We look for a longitudinal speed of sound of 4.968 km/s, within 0.060 km/s, among 12 crystals of two elements. The longitudinal speed of sound is calculated with MEAM in LAMMPS 22 Jul 2025, one candidate at a time.

The table below gives the known mean atomic mass of each candidate.

| candidate | mean atomic mass (u) |
|---|---|
| Si7C (P-43m) | 26.08 |
| Ni5Pd (P2/m) | 66.65 |
| CoPt (WC type) | 127.01 |
| CoPt (Pmma) | 127.01 |
| NiPd (P-3m1) | 82.56 |
| NiPd (P4/mmm) | 82.56 |
| Pd4Mo (I4/m) | 104.33 |
| Ni3Pd (P6_3/mmc) | 70.62 |
| MnFe3 (Cmmm) | 55.62 |
| NiPt7 (P2/m) | 178.03 |
| CoNi4 (I4/m) | 58.74 |
| CoCu3 (Cmmm) | 62.39 |

Earlier results for crystals of two elements link the two properties the opposite way: a higher mean atomic mass mostly comes with a lower longitudinal speed of sound. This holds for crystals of two elements, and we use it to guide the choice. The first candidate is NiPd (P-3m1). Its longitudinal speed of sound comes out as 5.114 km/s. This is too high, so we go to a crystal with a higher mean atomic mass. That is Pd4Mo, with 104.33 u. Its result is 5.010 km/s. That is close enough to 4.968 km/s. This crystal is the one we wanted.